The question was which of 12 crystals that contain titanium had a Young's modulus of 179.1 GPa, within 10.0 GPa. The Young's modulus was calculated for one candidate at a time with SevenNet-l3i5 in SevenNet.

The volume per atom of each candidate, known from earlier calculations, was as follows.

```
candidate    structure  volume per atom (Å³)
Ba2TiVO6        P4/mmm                  13.0
Ti7CrN8          P-3m1                   9.6
ZrTiW2Si4         Pmm2                  15.9
TiBiO3             R3m                  13.2
TiMo         CsCl type                  15.9
Ti3Ta3Al2C4       P3m1                  13.1
Mg2TiSn3O10         Cm                  13.1
ZrTiC2          P4/nmm                  11.7
SrTi2PbO6        Fm-3m                  12.4
TiVO4          P-42_1m                  10.5
SrTi2PbO6         Pmm2                  14.0
BaTiSb2         I4/mmm                  31.3
```

Earlier results for crystals that contain titanium showed that those with a larger volume per atom mostly had a lower Young's modulus, and this guided the choice of candidates. The calculation for SrTi2PbO6 (Fm-3m), the starting candidate, gave 235.4 GPa. The value lay above the target, so ZrTiW2Si4, with a larger volume per atom (15.9 Å³), followed. It gave 123.6 GPa. Taking a linear estimate through the two latest results, the target corresponded to a volume per atom of about 14.2 Å³. SrTi2PbO6 (Pmm2) came nearest with 14.0 Å³ and gave 88.6 GPa. The value for SrTi2PbO6 (Pmm2) ran against the rule of thumb. The volume per atom was therefore not the only factor. A candidate with a smaller volume per atom was needed because the result was too low. Ba2TiVO6, with 13.0 Å³, gave 178.5 GPa. With this result the crystal sought was found, and no further candidates were calculated.